Matching an electron affinity specification within films with (110) faces

Using PySCF with LDA, 11 films with (110) faces are screened one at a time for an electron affinity of 2.77 eV, within 0.04 eV. Structures used here had been relaxed beforehand with PBE. Earlier calculations give the band gap for every candidate, as listed below.

| candidate | crystal structure | film | band gap (eV) |
|---|---|---|---|
| CdTe(110) | zinc blende | 11.7 Å | 1.209 |
| BSb(110) | – | 8 Å, Sb at the surface | 0.333 |
| GaAs(110) | – | 10 Å, As at the surface | 0.779 |
| InP(110) | zinc blende | 10.5 Å | 0.900 |
| Ga5Sb2As3(110) | – | 10 Å, Sb at the surface | 0.272 |
| CaSe(110) | rock salt | 8.4 Å | 1.911 |
| AlInSbAs(110) | P222_1 | 13.1 Å | 0.792 |
| BAs(110) | zinc blende | 20.4 Å | 0.361 |
| InAs(110) | zinc blende | 8.8 Å | 0.711 |
| AlSb(110) | zinc blende | 4.4 Å | 1.468 |
| AlP(110) | zinc blende | 9.7 Å | 1.001 |

For films with (110) faces, earlier results link a larger band gap to a smaller electron affinity in most cases. The choice of candidates follows that trend. Run 1: Ga5Sb2As3(110), with 4.35 eV. With the result too high, the search moves to AlSb(110), whose band gap is 1.468 eV, a larger value. It yields 3.89 eV. Next, CaSe(110), picked for its larger band gap of 1.911 eV because the last value was too high. It returns 2.76 eV. This is the crystal the search was looking for, so it ends here.